For NiW (P4/mmm), we search for the biaxial strain in the (001) plane that brings the volume per atom to 12.817 Å³, allowing a deviation of 0.020 Å³. All runs use rSCAN in VASP. Only the following settings are available for runs: -1.6, -0.8, 0, +0.8 and +1.6 %.

We begin at 0 % and obtain 12.955 Å³. The value so far is too high. Since stretching a crystal usually gives it more volume, the next setting should be −0.8 %. The run at −0.8 % gives 12.894 Å³.

The linear estimate from the last two runs is about −1.81 %. The nearest setting we can use is −1.6 %, and it yields 12.831 Å³. We have reached the target of 12.817 Å³ within the tolerance, which ends the search.